The aim here is to find which of 11 crystals of space group I4_1/a has a formation energy of -1.11 eV/atom within 0.09 eV/atom, calculating the formation energy with SevenNet-0+D3(BJ) in SevenNet 0.13.0 for one candidate at a time. The following table gathers the mean nearest-neighbour distance of the candidates, taken from earlier calculations.

| candidate | mean nearest-neighbour distance (Å) |
|---|---|
| GeSnO4 | 1.851 |
| LiLuF4 | 1.951 |
| ZrHfSe4 | 2.700 |
| ZrHfO4 | 2.061 |
| SnSiO4 | 1.740 |
| ZrHfS4 | 2.541 |
| CaWS4 | 2.325 |
| AgReO4 | 1.892 |
| HfGeO4 | 1.845 |
| HfSiO4 | 1.739 |
| BaWS4 | 2.359 |

Earlier results for crystals of space group I4_1/a show that those with a larger mean nearest-neighbour distance mostly have a higher formation energy, and this guided the choice of candidates.

Starting with HfGeO4, the calculation yields -2.74 eV/atom. As the result falls short of the target, BaWS4, with a larger mean nearest-neighbour distance of 2.359 Å, is calculated next and gives -1.19 eV/atom. This crystal meets the target within the tolerance and ends the search.